Task: among 10 crystals that contain aluminium, locate one whose transverse speed of sound lies within 0.050 km/s of 6.347 km/s. Each candidate gets its own PET-OMAD-S+D3(BJ) calculation in UPET.

The mean atomic mass is already known for every candidate:

```
candidate   structure  mean atomic mass (u)
Al4AsP3         P-43m                  34.5
Al2SbAs          P3m1                  62.7
AlGa4Sb5          R3m                  91.5
Sc3AlN4         Pm-3m                  27.2
Al3GaInAs5         Pm                  64.0
AlGaPN           P3m1                  35.4
Al4As3P         P-43m                  45.5
AlInAsP          Pmm2                  61.9
Al5As2P3          R3m                  37.8
Al5InP6          P3m1                  36.3
```

Earlier results for crystals that contain aluminium show that those with a higher mean atomic mass mostly have a lower transverse speed of sound. This guides the choice of candidates. Al4AsP3 goes first, with a transverse speed of sound of 3.784 km/s. Since the value is too low, we try Sc3AlN4, which has a lower mean atomic mass (27.2 u). Result: 6.335 km/s. That matches 6.347 km/s, and the search ends with this crystal after two runs.